This section searches 15 crystals that contain scandium for one with a mean nearest-neighbour distance of 1.940 Å to within 0.020 Å, calculating the mean nearest-neighbour distance of each candidate in turn with SCAN in VASP. Candidates and their known mean atomic mass:

<table>
<tr><th>candidate</th><th>structure</th><th>mean atomic mass (u)</th></tr>
<tr><td>ScAg</td><td>CsCl type</td><td>76</td></tr>
<tr><td>ScAlGaN3</td><td>I4mm</td><td>31</td></tr>
<tr><td>ScC2</td><td>P6/mmm</td><td>23</td></tr>
<tr><td>Sc3InN4</td><td>P-43m</td><td>38</td></tr>
<tr><td>Sc3Al3Ga2N8</td><td>Pm</td><td>29</td></tr>
<tr><td>ScAuO2</td><td>R-3m</td><td>68</td></tr>
<tr><td>ScHfCo4</td><td>F-43m</td><td>77</td></tr>
<tr><td>YScInN3</td><td>I4mm</td><td>48</td></tr>
<tr><td>LuScAl2S6</td><td>P2_1/c</td><td>47</td></tr>
<tr><td>Sc2AlInO6</td><td>R3</td><td>33</td></tr>
<tr><td>Sc3GaC</td><td>Pm-3m</td><td>43</td></tr>
<tr><td>ScCo2Si2</td><td>I4/mmm</td><td>44</td></tr>
<tr><td>CuScO2</td><td>P4/mmm</td><td>35</td></tr>
<tr><td>KScF4</td><td>I-4m2</td><td>27</td></tr>
<tr><td>CuScO2</td><td>R-3m</td><td>35</td></tr>
</table>

For crystals that contain scandium, earlier results indicate that the mean nearest-neighbour distance is mostly larger when the mean atomic mass is higher. This is used to select candidates.

Sc2AlInO6 is taken first. Result: 1.979 Å. Above target, so the next choice is Sc3Al3Ga2N8, with a lower mean atomic mass of 29 u. It yields 1.931 Å. This crystal satisfies the tolerance for the target value 1.940 Å, which ends the search after two runs.